## Target film height of Bi2Te2Se (single layer): determination of the biaxial strain in its plane

The biaxial strain in its plane is sought at which Bi2Te2Se (single layer) has a film height of 7.015 Å within 0.010 Å. Each run is a PBEsol calculation in GPAW 26.7.0. Calculations are available only at 0, +0.8, +1.6 and +2.4 %.

First run: +0.8 %, with 7.143 Å. Too high, with no direction known from one run. A second run at +1.6 % gives 7.080 Å. The last two runs, joined by a straight line, reach the target at about +2.43 %. The run at +2.4 %, the nearest setting, yields 7.016 Å. The target 7.015 Å is met within the tolerance, which ends the search after three runs.